A crystal with a surface energy of 3.02 J/m² (tolerance 0.06 J/m²) is sought among 10 films that contain tungsten. Each candidate is calculated in turn, using PBEsol in Quantum ESPRESSO 7.5.

The table below lists the mean nearest-neighbour distance for each candidate, as obtained in earlier calculations.

\begin{tabular}{lrrr}
\hline
candidate & crystal structure & film & mean nearest-neighbour distance (Å) \\
\hline
Co2W2BP(010) & Pmn2\_1 & 17.5 Å & 2.216 \\
NbWC2(110) & P4/mmm & 6.6 Å & 2.122 \\
Ta3WN4(100) & Imm2 & 5.8 Å & 2.088 \\
WSi2(001) & I4/mmm & 3.9 Å & 2.516 \\
TiW(100) & Cmmm & 4.7 Å & 2.606 \\
TiRh2W(110) & P4/mmm & 9.8 Å & 2.599 \\
W4Mo(100) & C2/m & 12.9 Å & 2.622 \\
RuWO4(100) & Cmmm & 10.1 Å & 1.921 \\
NiWO4(001) & P2/c & 9.8 Å & 1.845 \\
Ta2Co9W(0001) & R-3m & 12.3 Å & 2.451 \\
\hline
\end{tabular}

For films that contain tungsten, a larger mean nearest-neighbour distance has mostly been found together with a higher surface energy in earlier results. The next candidate was selected on this basis. First run, NiWO4(001): surface energy 1.33 J/m². Too low. Next is Ta2Co9W(0001), whose mean nearest-neighbour distance is larger (2.451 Å). Result: 3.18 J/m². Above target, hence a candidate with a smaller mean nearest-neighbour distance: Co2W2BP(010) (mean nearest-neighbour distance 2.216 Å) gives 3.04 J/m². This matches the target within the tolerance, and the search ends with this crystal.